### Pressure and the density of MgZn3Se2S2 (P3m1)

The aim was to find the pressure that brings the density of MgZn3Se2S2 (P3m1) to 4.31 g/cm³, within 0.02 g/cm³. I calculated it with PET-OMat-S in UPET. I can only run the calculation at the following settings: 0, 2, 4 and 8 GPa.

A first calculation at 0 GPa gives 4.06 g/cm³. The current value is too low. From physics, pressure raises the density. The next setting is therefore 2 GPa, and there the value is 4.19 g/cm³. Drawing a straight line through the last two points puts the target at about 3.8 GPa. At 4 GPa, the closest available setting, the result is 4.31 g/cm³. The result meets the target of 4.31 g/cm³ within the tolerance, so the search ends after three runs.